For Cu3Pt (Cu3Au type), the task is to tune the pressure until the density is 13.819 g/cm³ to within 0.040 g/cm³. The calculations were done with PET-OMAD-S in UPET. Keep in mind that runs are only possible at 0, 3, 6, 9 and 12 GPa, so the answer has to be one of those settings.

The first setting tried is 0 GPa, which gives 12.998 g/cm³. The current value is too low, and pressure raises the density. That makes 3 GPa the sensible next step. It gave 13.203 g/cm³. A straight line through the last two runs hits the target at about 12.0 GPa. The nearest setting available is 12 GPa, which gives 13.792 g/cm³. That sits within the tolerance of the target, so no further runs are needed. Total: three runs.